The task is to find, among 16 crystals of space group I-4m2, one whose bulk modulus is 190 GPa to within 6 GPa. Each candidate is calculated in turn with MACE-MPA-0 in MACE 0.3.16. The following table gives the formation energy for each candidate, as obtained in earlier calculations.

| candidate | formation energy (eV/atom) |
|---|---|
| In2CuBiSe2 | -0.26 |
| AlIn2N3 | -0.40 |
| AlB2PN2 | -0.62 |
| BaFeCoAs2 | -0.58 |
| In5SbAs4 | -0.21 |
| ErTaO4 | -3.42 |
| Ga2InSbAs2 | -0.23 |
| NiPtSi | -0.61 |
| Cu3Pd3Sb2 | -0.22 |
| NbGaO4 | -2.38 |
| GaB2PN2 | -0.33 |
| TaInSi2O8 | -2.63 |
| HfGe2SnO8 | -2.20 |
| CaNiCuP2 | -0.71 |
| Al3Ga4As6P | -0.43 |
| CeCuAgGe2 | -0.41 |

For crystals of space group I-4m2, earlier results give a useful rule: the formation energy and the bulk modulus mostly move in opposite directions, so a higher formation energy points to a lower bulk modulus. We let this guide the search. The first candidate is Cu3Pd3Sb2, and its bulk modulus comes out as 114 GPa. Since we are below the target, we move to a lower formation energy. The candidate is HfGe2SnO8 (-2.20 eV/atom), and it gives 191 GPa. This result agrees with 190 GPa within the tolerance, and the search ends with this crystal after two runs.